# Tuning the mean nearest-neighbour distance of Li3Ni3AgO8 (R-3m) through the pressure

To find the pressure that gives Li3Ni3AgO8 (R-3m) a mean nearest-neighbour distance of 1.97 Å (within 0.01 Å), I ran UPET 0.3.1 with PET-OMat-S at several settings. The calculations can only be done at 0, 5, 10 and 15 GPa, so those are the values to pick from.

The starting point was 0 GPa, which gave 2.02 Å. We are too high at this point. It is known that pressure usually brings the atoms closer together. That points to 5 GPa, which gives 2.00 Å. The last step moved toward the target without reaching it. A run further along, at 10 GPa, gave 1.99 Å. The step helped but fell short. So I went further, to 15 GPa. That gave 1.97 Å. This lies within the tolerance of the target. The search took four runs.